Screening crystals that contain chlorine for a specified effective electron mass

Among 17 crystals that contain chlorine, a crystal is sought with an effective electron mass of 1.163 mₑ, within a tolerance of 0.030 mₑ. The effective electron mass of each candidate is calculated in turn with mBJ, using VASP. Prior to these calculations, all structures were relaxed with r2SCAN.

The band gap of each candidate is known from earlier calculations and is listed below.

```
candidate          structure  band gap (eV)
CsSrCl3     cubic perovskite           7.34
Cs2TeCl6               Fm-3m           3.23
K3Sb2Cl9                P321           2.98
Cs2LiLuCl6              R-3m           6.80
Ga4Cl7                  R-3m           3.65
Sr2Cl2O                 Cmmm           4.74
Ca2Cl2O                 Cmmm           4.78
LiCl               rock salt           8.53
Cs2AgBiCl6             Fm-3m           2.68
Tl2SnCl6               Fm-3m           3.19
Rb2InAgCl6             Fm-3m           2.45
Ba2Cl2O                 Cmmm           4.12
RbKInAgCl6             F-43m           2.46
CsCdCl3     cubic perovskite           3.80
CsZnCl3     cubic perovskite           3.62
Tl2AgBiCl6             Fm-3m           2.54
CaMgNCl                I-4m2           2.60
```

For crystals that contain chlorine, earlier results suggest that a larger band gap usually accompanies a larger effective electron mass, and the candidates are chosen with this in mind.

RbKInAgCl6 is calculated first and gives 0.406 mₑ.

This result is too low, so a crystal with a larger band gap is taken next: Cs2LiLuCl6, with a band gap of 6.80 eV. It gives 1.605 mₑ.

A linear estimate from the last two results suggests a band gap of roughly 5.20 eV. Among the candidates left, Ca2Cl2O (4.78 eV) is nearest, and its calculation yields 1.152 mₑ.

This identifies the crystal sought, and the search concludes after three runs.